**Finding the right biaxial strain in the (001) plane for a target in-plane stress of MgGa2O4 (spinel)**

We want to find the biaxial strain in the (001) plane at which MgGa2O4 (spinel) has an in-plane stress of 2.513 GPa, to within 0.300 GPa. The calculations use PET-OMAD-S in UPET 0.3.1. Keep in mind that the runs are limited to -2, -1, +1 and +2 %.

We start at -1 % and get -2.070 GPa. So far the result is too low. We know that more stretching needs more tensile stress. That points us to +2 %, and this run gives 3.523 GPa.

Drawing a straight line through the last two results, we expect the target at about +1.5 %. At +1 %, the nearest setting we can use, the result is 1.895 GPa. Neither +1 % nor +2 % gives a result within the tolerance, although the target of 2.513 GPa lies between them. Of the two, +1 % comes closest with 1.895 GPa. Drawing a straight line between the two results, we would reach the target at about +1.4 %.